I looked for a crystal among 12 crystals that contain magnesium with a minimum direct gap of 2.06 eV within 0.10 eV, calculating one candidate at a time with LDA in ABINIT 10.8.3. Structure relaxation was done earlier, with r2SCAN.

Below is the mean atomic mass of each candidate, which is already known.

| candidate | structure | mean atomic mass (u) |
|---|---|---|
| Mg5Se4S | Immm | 46.9 |
| MgZn3S4 | P-43m | 43.6 |
| MgGeO2 | R-3m | 32.2 |
| MgZnCd2O4 | Pm | 47.3 |
| MgGeN2 | R-3m | 31.2 |
| MgZnO2 | P-4m2 | 30.4 |
| Mg3ZnO4 | P-43m | 25.3 |
| MgO | rock salt | 20.2 |
| Mg2TeSe | R-3m | 63.8 |
| MgSiAsP | I2_12_12_1 | 39.6 |
| Mg4HfSiO8 | F-43m | 30.8 |
| Mg4TiSiO8 | F-43m | 21.5 |

Among crystals that contain magnesium, a higher mean atomic mass has mostly gone with a smaller minimum direct gap in earlier results. That guided the choice here. MgO comes first. The calculation gives 4.81 eV. The result is above the target, so I took MgZn3S4, with a higher mean atomic mass of 43.6 u. It gives 2.13 eV. That meets the target of 2.06 eV, and the search stops after two runs.